We want to find the biaxial strain in the (0001) plane at which Ge2Sb2Te5 (P-3m1) has a volume per atom of 30.739 Å³, to within 0.040 Å³, using rev-vdW-DF2 calculations in VASP. Calculations are available only at the following settings: -1, 0, +1 and +2 %.

The search opens with a run at 0 %, which gives 30.150 Å³. With the result too low, we can rely on a simple physical fact: stretching a crystal usually gives it more volume. The setting that this suggests next is +1 %, and it gives 30.443 Å³.

Drawing a straight line through the two most recent results, the target lies at roughly +2.0 %. At the nearest setting, +2 %, the result is 30.742 Å³. That is close enough to the target of 30.739 Å³, and the search stops.